**Selecting from crystals that contain oxygen by density**

Using r2SCAN in VASP, candidates from 11 crystals that contain oxygen are calculated one after another until one has a density of 7.575 g/cm³, within 0.300 g/cm³. Known mean atomic masses of the candidates:

<table>
<tr><th>candidate</th><th>structure</th><th>mean atomic mass (u)</th></tr>
<tr><td>Hf2SnO6</td><td>Immm</td><td>63.52</td></tr>
<tr><td>HfGeO3</td><td>R3m</td><td>59.82</td></tr>
<tr><td>LaTiNO2</td><td>Pmma</td><td>46.56</td></tr>
<tr><td>ScAlGa2In4O12</td><td>P1</td><td>43.13</td></tr>
<tr><td>HfWO4</td><td>P4/mmm</td><td>71.05</td></tr>
<tr><td>Ba3GaPO7</td><td>P6_3mc</td><td>52.06</td></tr>
<tr><td>Ba2ZnWO6</td><td>Fm-3m</td><td>61.99</td></tr>
<tr><td>BPO4</td><td>I-4</td><td>17.63</td></tr>
<tr><td>LuHfAlO5</td><td>Amm2</td><td>57.55</td></tr>
<tr><td>Zr2Hf2O</td><td>P4/mmm</td><td>111.09</td></tr>
<tr><td>Li4SO</td><td>P-43m</td><td>12.64</td></tr>
</table>

The choice is guided by earlier results for crystals that contain oxygen: where the mean atomic mass is higher, the density is mostly higher as well. First: HfWO4, with a density of 11.490 g/cm³. That is too high, so a crystal with a lower mean atomic mass is next: ScAlGa2In4O12, at 43.13 u. It gives 5.910 g/cm³. The last two results, on a straight line, call for a mean atomic mass near 51.46 u. Ba3GaPO7 comes closest with 52.06 u and gives 4.815 g/cm³. Against the rule of thumb, Ba3GaPO7 moved the result away from the target, so mean atomic mass alone does not decide. The search continues. To bring the value up, Hf2SnO6 follows, whose mean atomic mass of 63.52 u is higher. Result: 9.821 g/cm³. On a straight line through the last two points, the target lies near a mean atomic mass of 58.38 u. LuHfAlO5 (57.55 u) is nearest and yields 7.368 g/cm³. That matches the target of 7.575 g/cm³, so this is the crystal sought. The search ends after five runs.